Goal: find which of 11 crystals of space group R3m has an elastic constant C33 of 218.0 GPa, within 10.0 GPa. We calculate the elastic constant C33 one candidate at a time with PET-MAD-S 1.6 in UPET. For each candidate, the volume per atom is already known from earlier calculations. The table collects these values.

```
candidate	volume per atom (Å³)
Ga2SbAs	25.845
Cd5TeS4	27.092
Ga7Sb6As	28.027
In4BSb2P3	26.311
Hf2Ti2C3N	11.177
TiNbGeC	13.865
Al5Sb3P2	25.730
Ba3TiMoO8	16.853
Ga3In2SbAs4	26.256
Al8Bi4As3P	27.039
TiAlCN	9.304
```

Among crystals of space group R3m, a larger volume per atom mostly goes with a lower elastic constant C33, according to earlier results. The search uses this to pick candidates.

Ga2SbAs goes first, with an elastic constant C33 of 118.1 GPa. Too low. We pick Al5Sb3P2 with a smaller volume per atom of 25.730 Å³ and obtain 123.3 GPa. Below target, so a smaller volume per atom is next: Ba3TiMoO8 (16.853 Å³) gives 166.9 GPa. The result lies below the target. Next is Hf2Ti2C3N, whose volume per atom is smaller (11.177 Å³), and it yields 434.9 GPa. Linear estimate: a volume per atom of about 15.771 Å³. Nearest remaining candidate: TiNbGeC (13.865 Å³). Result: 220.3 GPa. The calculation for TiNbGeC returns 220.3 GPa, which meets the target after five runs.